Matching a wanted elastic constant C13 within crystals of three elements

We have 13 crystals of three elements and want one whose elastic constant C13 is 34.51 GPa, give or take 5.00 GPa. The elastic constant C13 is calculated with PET-OMAD-S in UPET, one candidate at a time.

Earlier calculations already give the volume per atom of each candidate, listed below.

| candidate | structure | volume per atom (Å³) |
|---|---|---|
| Hf2SN | P4/mmm | 14.1 |
| Co3PdSi4 | R3 | 11.3 |
| Nb3Al2W3 | R32 | 16.1 |
| Hg2TeS | R3m | 29.9 |
| ZrSn3Te8 | R-3m | 30.7 |
| CdSnSe2 | R-3m | 24.3 |
| LaIrSi3 | I4mm | 17.7 |
| Al2HgTe4 | I-4 | 31.6 |
| CrWO6 | P4/mbm | 12.2 |
| KNaTe | P4/nmm | 34.1 |
| BNO4 | I-4 | 8.1 |
| VSiGe | I4mm | 13.4 |
| MgTiS3 | R-3 | 18.7 |

We lean on earlier results for crystals of three elements, in which a larger volume per atom mostly goes together with a lower elastic constant C13.

1. Starting with KNaTe, we get an elastic constant C13 of 12.87 GPa.
2. To bring the value up to the target, we chose a crystal with a smaller volume per atom, namely Hg2TeS at 29.9 Å³. The result is 33.75 GPa.

That matches the target of 34.51 GPa, so this crystal is our answer and the search is done.